The question is which of 11 crystals of four elements has a maximum zone-centre phonon frequency without LO shift of 753 cm⁻¹, within 20 cm⁻¹. The maximum zone-centre phonon frequency without LO shift is calculated for one candidate at a time, with PBEsol in VASP 6.6.1. The mean atomic mass of all candidates is already available. It is listed below.

```
candidate    structure  mean atomic mass (u)
GeSnTeS            R3m                  87.8
TaNbV2O10           P4                  38.3
MgZn3Se2S2        P3m1                  55.3
LaYAl2O6         I-42m                  37.8
Ba2TiSnO6         Amm2                  53.7
Cd4TeSeS2           Cm                  90.0
ZrHfN2F2         P-4m2                  56.0
Ti2NbCN2        I4/mmm                  38.1
Li2Ga2TeSe3         C2                  64.7
Na4SrSe2I2      P4/mmm                  65.7
Na2SnPbI6       P4/mmm                 113.3
```

We use a rule from earlier results for crystals of four elements. In these crystals, the maximum zone-centre phonon frequency without LO shift mostly falls as the mean atomic mass rises. So a higher mean atomic mass points to a lower maximum zone-centre phonon frequency without LO shift.

Na4SrSe2I2 is the first candidate. It gives a maximum zone-centre phonon frequency without LO shift of 256 cm⁻¹. Since the result is too low, the next candidate has a lower mean atomic mass. It is LaYAl2O6, whose mean atomic mass is 37.8 u. The calculation gives 760 cm⁻¹. The result lies within the tolerance. So this is the crystal sought.